Aim: find the pressure at which Ta4NbC5 (I4/mmm) has a mean nearest-neighbour distance of 2.211 Å, within 0.001 Å. Calculations with PET-OMAD-S in UPET. Settings that can be run are limited to 0, 2, 4 and 8 GPa.

Run 1, at 8 GPa, gives 2.194 Å.

The value is too low. Pressure usually brings the atoms closer together, so the search moves to 4 GPa, which gives 2.203 Å.

Straight-line estimate: 0.4 GPa. Next run at the nearest available setting, 0 GPa. Result 2.212 Å.

The target was 2.211 Å, and this result is within tolerance. Done.